Among 9 crystals of space group Pna2_1, I searched for one with a minimum optical phonon frequency of 58 cm⁻¹, to within 4 cm⁻¹, calculating candidates one by one with PBEsol in the unnamed plane-wave code. I list the mean nearest-neighbour distance of each candidate here, as known from earlier calculations.

```
candidate  mean nearest-neighbour distance (Å)
CdP2                                      2.29
NbSbO4                                    1.93
SiO2                                      1.62
ScAlN2                                    1.93
MgSiN2                                    1.83
ZnHgSe2                                   2.49
NaInS2                                    2.53
GaCuO2                                    1.88
LiInS2                                    2.43
```

The choice is guided by earlier results for crystals of space group Pna2_1, where a larger mean nearest-neighbour distance has mostly come with a lower minimum optical phonon frequency.

My first calculation is for NbSbO4. The result is 47 cm⁻¹. The value falls short, so the next candidate is GaCuO2, with the smaller mean nearest-neighbour distance of 1.88 Å. I get 60 cm⁻¹. I stop at GaCuO2, which gives 60 cm⁻¹, close enough to 58 cm⁻¹. I needed two runs.